The task is to pick out, from 9 crystals of space group Pna2_1, one that has a band gap of 0.46 eV within 0.10 eV. We calculate the band gap for a single candidate at a time with PBEsol, run in VASP 6.6.1. It is important to know that the atomic positions and cell shapes came from an earlier relaxation with PBE.

The table below gives the mean atomic mass of each candidate, a value we already know before the search begins.

```
candidate  mean atomic mass (u)
TiZnO3                     32.2
MgSiN2                     20.1
MgSiP2                     28.6
NaAlO2                     20.5
LiP5                       27.0
WMoC                       97.3
SiO2                       20.0
MgGeN2                     31.2
SnSO                       55.6
```

We can let earlier results guide the search. Among crystals of space group Pna2_1, those with a higher mean atomic mass have mostly shown a smaller band gap. To get started, we calculate MgSiN2 and obtain 3.88 eV. The result is too high. Following our rule, we turn to SnSO, which has a higher mean atomic mass of 55.6 u, and obtain 0.51 eV. So this is the crystal we were looking for, with a result close enough to 0.46 eV. The search took two runs.